### Finding the biaxial strain in the (010) plane that gives LuGa3O6 (Cm) a chosen minimum direct gap

For LuGa3O6 (Cm), the question is which biaxial strain in the (010) plane brings the minimum direct gap to 1.96 eV within 0.02 eV. Calculations with PBE+D3(BJ) in CP2K were used to find out. All structures had first been relaxed with PBE, and these relaxed structures were then used for the calculations. Only a fixed set of settings was available for the calculations, namely -1.2, 0, +1.2 and +2.4 %, so the answer has to be one of these.

Starting at 0 % gives a value of 2.07 eV. The value is above the target, but with only one result the direction is unclear, so I tried +2.4 % next, which gives 1.91 eV. A linear estimate based on the last two runs gives about +1.6 %. The nearest available setting is +1.2 %, and there the result is 2.00 eV. None of the available settings met the tolerance. The target, 1.96 eV, lies between the results for +1.2 % and +2.4 %, two neighbouring settings, and +1.2 % comes closest with 2.00 eV. Drawing a straight line between the two results gives an estimate of about +1.7 % for the target.

The runs are set out below in the order they were done.

```
strain (%)  minimum direct gap (eV)
0                              2.07
2.4                            1.91
1.2                            2.00
```